Wanted is the biaxial strain in the (001) plane at which the static permittivity of LaClO (P4/nmm) comes to 14.94, give or take 0.40. The answer comes from calculations with PBE in VASP 6.6.1. The available settings are limited to -3, -1.5, 0, +1.5 and +3 %.

At 0 %, the first calculation gives 17.86.

This is too high. One run does not show which way to go, so a second run follows at -3 %. It gives 15.05. The target is met at -3 %, with 15.05. That took two runs.